To find which of 13 crystals of space group R-3m has a maximum zone-centre phonon frequency without LO shift of 492.2 cm⁻¹ within 40.0 cm⁻¹, I calculated the maximum zone-centre phonon frequency without LO shift for one candidate at a time with PBEsol in CP2K. The mean nearest-neighbour distance of every candidate is available from previous calculations, listed below.

\begin{tabular}{lr}
\hline
candidate & mean nearest-neighbour distance (Å) \\
\hline
K2SrC2O6 & 1.6975 \\
KCoO2 & 2.1095 \\
SrP2C & 2.0080 \\
NbBiO2 & 2.3581 \\
ZnPbS2 & 2.6686 \\
CaGeS2 & 2.7573 \\
CrAuO2 & 2.0076 \\
SnSiO4 & 1.6958 \\
TlBiSe2 & 3.0374 \\
CaSnS2 & 2.8595 \\
LiCrO2 & 2.0278 \\
Al4NiRu & 2.4707 \\
CoAgO2 & 2.0836 \\
\hline
\end{tabular}

What helps in picking candidates is that, for crystals of space group R-3m, earlier results mostly pair a larger mean nearest-neighbour distance with a lower maximum zone-centre phonon frequency without LO shift.

First up is CaGeS2, with a maximum zone-centre phonon frequency without LO shift of 258.6 cm⁻¹. Too low. A smaller mean nearest-neighbour distance should help, so Al4NiRu is next, with a mean nearest-neighbour distance of 2.4707 Å, and it gives 320.0 cm⁻¹. That is too low, so the next candidate should have a smaller mean nearest-neighbour distance: NbBiO2, with 2.3581 Å. It gives 508.5 cm⁻¹. So this crystal is the one, found after three runs.